## A search of crystals that contain silicon for a specified minimum direct gap

The task was to identify which of 9 crystals that contain silicon has a minimum direct gap of 3.84 eV within 0.20 eV. The minimum direct gap was computed successively for individual candidates with r2SCAN in VASP. The crystal structures had previously been relaxed with PBE. The following table gives the known mean atomic mass of each candidate.

\begin{tabular}{lr}
\hline
candidate & mean atomic mass (u) \\
\hline
SiGe4SnN8 (C2/m) & 39.24 \\
Al2SiO5 (P-1) & 20.26 \\
CdSi2PbO7 (C2) & 44.34 \\
SiO2 (I-42d) & 20.03 \\
Mg2SiO4 (I4/mmm) & 20.10 \\
K2Sr2Si2O7 (P-3) & 32.43 \\
Zr2SiGeO8 (Cmmm) & 34.26 \\
Ag2SiPbS4 (C2/m) & 72.41 \\
Si2GeN4 (P2\_1/m) & 26.40 \\
\hline
\end{tabular}

The choice of candidates was guided by earlier results for crystals that contain silicon, in which a higher mean atomic mass mostly goes with a smaller minimum direct gap. The first candidate, Si2GeN4, gives a minimum direct gap of 4.06 eV. The value lies above the target. The next candidate, K2Sr2Si2O7, has a higher mean atomic mass of 32.43 u and gives 3.73 eV. With the tolerance met, this crystal is identified as the one sought.